# Finding the number of layers at which ZrS2 (CdI2 type) reaches a target electron affinity

The question: at which number of layers does the electron affinity of ZrS2 (CdI2 type) reach 4.84 eV, within 0.01 eV? We answer it with HSE06@PBE calculations in GPAW. The atomic positions and cells were first relaxed with PBE+D3(BJ). Only 1, 2, 3 and 5 layers can be used as settings.

At 5 layers, the first run gives 4.97 eV.

The first run used the setting at one end of the range, and its value came out too high. Only settings on one side remain, so 2 layers is next. It gives 4.91 eV.

That moved toward the target but did not reach it. We continue to 1 layer, which gives 4.84 eV.

This meets the target of 4.84 eV. The search took three runs.